# Search over biaxial strain in the (0001) plane for a target minimum direct gap in CsKHfF6 (P3m1)

This section determines the biaxial strain in the (0001) plane that gives CsKHfF6 (P3m1) a minimum direct gap of 9.612 eV, within 0.009 eV, from HSE06@PBE calculations in GPAW. All calculations use structures that we first relax with PBEsol. The available settings are limited to -2.4, -1.2, 0, +1.2 and +2.4 %.

The search begins at 0 %, which gives 9.550 eV. Since one run alone does not reveal the direction and the value is too low, we try −1.2 % next and obtain 9.587 eV.

A straight line through the last two runs reaches the target at about −2.0 %. The nearest available setting is −2.4 %, which gives 9.610 eV. The search therefore ends after three runs, since the result falls within the tolerance.